# Search over strain along [100] under uniaxial stress for the transverse strain of ZrTi3Si8 (Amm2)

Looking for the strain along [100] under uniaxial stress that gives ZrTi3Si8 (Amm2) a transverse strain of 0.400 % (within 0.040 %). Using r2SCAN in the unnamed code. Settings are limited to -1.5, -0.75, +0.75 and +1.5 %. Other values cannot be run.

Started at +0.75 %. Result: −0.187 %. So far the value is too low. We know that a crystal that is stretched in one direction usually shrinks across it. That points to −0.75 %, which gives 0.195 %. From a straight line through the last two results: about −1.55 %. Nearest setting, −1.5 %, gives 0.399 %. This meets the target of 0.400 %. Done after three runs.